# Crystals of four elements: locating a target Debye temperature

Calculations with PET-MAD-S 1.6 in UPET, done one candidate at a time, are used to find which of 8 crystals of four elements has a Debye temperature of 141 K within 20 K. From earlier calculations, the volume per atom of every candidate is already known:

| candidate | structure | volume per atom (Å³) |
|---|---|---|
| NaLiV2O4 | P-3m1 | 8.773 |
| Al3GaSb2As2 | P3m1 | 26.088 |
| Al2Ga2BiSb3 | Pmm2 | 29.949 |
| CsSr2AsI2 | P-6m2 | 40.825 |
| Hf2TiC2N | I4mm | 11.518 |
| HfTi2MoN4 | Pmm2 | 10.050 |
| In3SbAsP | Cm | 29.426 |
| CdAg2SiSe4 | I-4 | 25.747 |

Among crystals of four elements, a larger volume per atom has mostly gone with a lower Debye temperature in earlier results, and the search uses this to choose. The first candidate is CdAg2SiSe4, with a Debye temperature of 171 K. With the result too high, Al3GaSb2As2 is chosen for its larger volume per atom of 26.088 Å³. It returns 307 K. Against expectation, the result for Al3GaSb2As2 moves away from the target, so volume per atom is not the only influence. With the result too high, Al2Ga2BiSb3 is chosen for its larger volume per atom of 29.949 Å³. It returns 238 K. Since the result exceeds the target, CsSr2AsI2 follows, its volume per atom being larger at 40.825 Å³. The result is 132 K. CsSr2AsI2 meets the target with 132 K, after four runs.